In this section I look among 10 copper-doped crystals for one whose substitution energy is 1.15 eV, to within 0.20 eV. Each candidate was calculated in turn with PBE, using the unnamed code. Earlier calculations provide the distance to the site's neighbours of every candidate, and I collect them here.

| candidate | crystal structure | defect | mean distance to neighbours (Å) |
|---|---|---|---|
| Ta4Co2N | Fd-3m | Cu-doped, cell of 28 atoms | 2.76 |
| Ti3Ni4 | R-3 | Cu-doped, cell of 28 atoms | 2.69 |
| CaZn2Sb2 | P-3m1 | Cu-doped, cell of 30 atoms | 2.69 |
| Co3Mo | P6_3/mmc | Cu-doped, cell of 24 atoms | 2.56 |
| RuSb2 | Pnnm | Cu-doped, cell of 24 atoms | 2.70 |
| CdHg2Te3 | C2 | Cu-doped, cell of 24 atoms | 2.54 |
| MgBe3O4 | I-42m | Cu-doped, cell of 64 atoms | 1.94 |
| Ni2B | I4/mcm | Cu-doped, cell of 24 atoms | 2.49 |
| MgHfSi2O7 | C2 | Cu-doped, cell of 44 atoms | 2.30 |
| Zn5CdO6 | P3m1 | Cu-doped, cell of 36 atoms | 2.00 |

To choose among the candidates, I rely on a trend seen in earlier results for copper-doped crystals: where the distance to the site's neighbours is larger, the substitution energy is mostly lower.

A first calculation, for Cu-doped MgHfSi2O7, gives 5.23 eV. Since the value exceeds the target, the next candidate should have a larger distance to the site's neighbours. I chose Cu-doped Ta4Co2N (2.76 Å) and obtained 0.54 eV. A straight line through the last two results puts the target at a distance to the site's neighbours of about 2.70 Å. Of the remaining candidates, Cu-doped RuSb2 comes nearest, at 2.70 Å, and it gives 1.13 eV. With this, I have found the crystal sought. The search took three runs.